For AlInO3 (R32), the aim is to locate the biaxial strain in the (0001) plane at which the minimum direct gap equals 2.598 eV within 0.010 eV. The runs below were done with revPBE+D3(BJ) in CP2K 2026.2. Calculations for this entry are available only at -0.5, 0, +0.5 and +1 %.

At 0 %, the starting point, the calculation yields 2.689 eV. The result is above what is sought. To learn which way the setting should change, a second calculation is done at -0.5 %, which gives 2.764 eV.

A straight line through the last two runs reaches the target at about +0.61 %. The nearest available setting is +0.5 %, which gives 2.603 eV. The value is close enough to the target of 2.598 eV, which ends the search after three runs.

The table that follows lists each of these runs in turn, in the order they were made.

```
strain (%),minimum direct gap (eV)
0,2.689
-0.5,2.764
0.5,2.603
```